**Finding the biaxial strain in the (110) plane that gives CoSi2 (fluorite) a chosen volume per atom**

At which biaxial strain in the (110) plane does the volume per atom of CoSi2 (fluorite) reach 12.978 Å³, to within 0.020 Å³? Calculations with revPBE in GPAW are used to find out. Only the settings -2.25, -1.5, -0.75 and 0 % are available for calculation.

At 0 %, the starting point, the result is 13.080 Å³. The value so far is too high. Since stretching a crystal usually gives it more volume, the next setting to try is −0.75 %, which gives 12.966 Å³. That is close enough to the target to count, and the search ends here.